## Tuning the effective hole mass of KAg2PS4 (I-42m) by pressure

The question here concerns KAg2PS4 (I-42m): for what pressure is its effective hole mass equal to 0.456 mₑ, within 0.010 mₑ? I address it with PBEsol, as implemented in ABINIT. The available data are limited to the settings 0, 2, 4 and 6 GPa.

A first calculation at 0 GPa yields 0.563 mₑ. I began at one end of the range of settings, and the result there was too high. All remaining candidates lie on the opposite side, so the second run uses 4 GPa. It gives 0.405 mₑ. On a linear estimate from the last two runs, the target lies at about 2.7 GPa. The next run was therefore at 2 GPa, which is as close as the settings allow, and it gives 0.459 mₑ. The result falls within the tolerance, and three runs were enough to reach it.

The following table gathers the runs described above in the order in which they were made.

```
pressure (GPa)  hole mass (mₑ)
0                        0.563
4                        0.405
2                        0.459
```